This entry determines, by calculations with r2SCAN in the unnamed plane-wave code, the biaxial strain in the plane normal to [001] that brings the pressure of WSi2 (I4/mmm) to 8.4 GPa within 1.0 GPa. The available runs are limited to the settings -3.84, -3.8, -2.28, -0.74, +0.51, +1.82 and +4.36 %.

Starting at +0.51 %, one obtains −1.8 GPa. Given that stretching a crystal lowers the pressure in it, a value that is too low points towards −0.74 %. The run at that setting gives 2.7 GPa. A linear estimate from the last two results places the target near −2.323 %. The closest setting that can be used is −2.28 %, which yields 8.9 GPa. That result lies within the tolerance, and the search is complete.

The runs described above are listed below in the order in which they were carried out.

```
strain (%),pressure (GPa)
0.51,-1.8
-0.74,2.7
-2.28,8.9
```